Using VASP with PBEsol, we search for the pressure that brings the lattice parameter a of AlNi3 (Fm-3m) to 5.5011 Å within 0.0050 Å. The accessible settings are restricted to 0, 3, 6 and 12 GPa.

At 6 GPa, the initial calculation yields 5.5439 Å. 12 GPa is chosen next because the value is too high and pressure usually shortens the lattice parameters. This run gives 5.4979 Å. This value falls inside the tolerance, which concludes the search.